Here's the question. At what share of In replaced by Ga does the lattice parameter a of In2SbAs (P-4m2) reach 4.4595 Å, within 0.0100 Å? We answer it with PET-MAD-S 1.6 calculations in UPET. We can't pick any setting we like. We can run at 0, 25, 50, 75 and 100 %, and only there.

The first run is at 100 %, and it gives 4.1677 Å. The first run used the extreme setting. Its value came out too low. That leaves one direction. We try 75 % and get 4.2409 Å. A linear estimate from the last two runs says about 0 %. Closest available is 0 %. It gives 4.4531 Å. That is inside the tolerance. We end the search after three runs.